The biaxial strain in the (0001) plane needed for a set mean nearest-neighbour distance of Ge4SnC3 (P3m1)

Goal: the biaxial strain in the (0001) plane at which Ge4SnC3 (P3m1) has a mean nearest-neighbour distance of 1.983 Å, within 0.001 Å. Calculations with GFN1-xTB in tblite 0.8.0. Settings other than 0, +0.5, +1 and +1.5 % cannot be run.

At +1.5 % the result is 1.989 Å. Because stretching a crystal usually moves its atoms apart and the current value is too high, +1 % is tried next. It gives 1.986 Å.

By a linear estimate the target lies at about +0.50 %. Next run at +0.5 %, the nearest setting: 1.983 Å. That meets the target of 1.983 Å within tolerance after three runs. Search complete.